Screening of crystals that contain carbon for a target Young's modulus

Among 12 crystals that contain carbon, one with a Young's modulus of 394.7 GPa (tolerance 10.0 GPa) is sought. Each candidate is calculated in turn at the PET-OMat-S level in UPET 0.3.1.

Values of formation energy for each candidate, from earlier calculations, are listed below.

| candidate | formation energy (eV/atom) |
|---|---|
| Hf2TiC3 (I4/mmm) | -0.9128 |
| Zr2SiC3 (Cm) | 0.2146 |
| Zr2Nb2MoC5 (R-3m) | -0.5578 |
| Hf4CN2 (Cmme) | -1.3640 |
| TaW2MoC4 (Amm2) | -0.2259 |
| CaAs2C (R-3m) | 0.2049 |
| Hf2TaNbC4 (C2/m) | -0.8342 |
| Ta4AlInC2 (P-6m2) | -0.4853 |
| NbAlSiC (P-3m1) | -0.0025 |
| Si2GeSnC2 (Imm2) | 0.2306 |
| Si8GeSn2C (Cm) | 0.3215 |
| ScCrInC (P-6m2) | -0.2770 |

For crystals that contain carbon, earlier results indicate that a higher formation energy mostly goes with a lower Young's modulus. The next candidate is chosen on this basis. For Si8GeSn2C, the first candidate, the calculated Young's modulus is 98.9 GPa. Since the value is below the target, Zr2Nb2MoC5 is chosen next for its lower formation energy of -0.5578 eV/atom. It yields 391.7 GPa. With this result the target of 394.7 GPa is met. This is the crystal sought.